Among 9 crystals of space group Pm that contain oxygen, I am looking for one with a band gap of 1.56 eV, within 0.09 eV. I calculate the band gap one candidate at a time with PBE+U in SIESTA. The crystal structures used here had already been relaxed with PBEsol before I ran these calculations. Here is the mean atomic mass of every candidate, known in advance.

```
candidate   mean atomic mass (u)
HfGeSn2O8                   51.4
Li6VPO8                     15.7
Ti2SnPb3O9                  65.3
Zr2HfGeO8                   46.8
HfSi2GeO8                   36.3
Ta3VO10                     53.8
Ta3NbO10                    56.8
Hf2TiSiO8                   46.7
HfTi2GeO8                   39.6
```

Earlier results for crystals of space group Pm that contain oxygen indicate that the band gap tends to be smaller when the mean atomic mass is higher, so I chose candidates with this in mind.

The first candidate is Li6VPO8, with a band gap of 4.16 eV. The value is above the target. I therefore chose HfGeSn2O8, with its higher mean atomic mass of 51.4 u, and got 1.54 eV. This crystal meets the target of 1.56 eV, and I stopped the search here.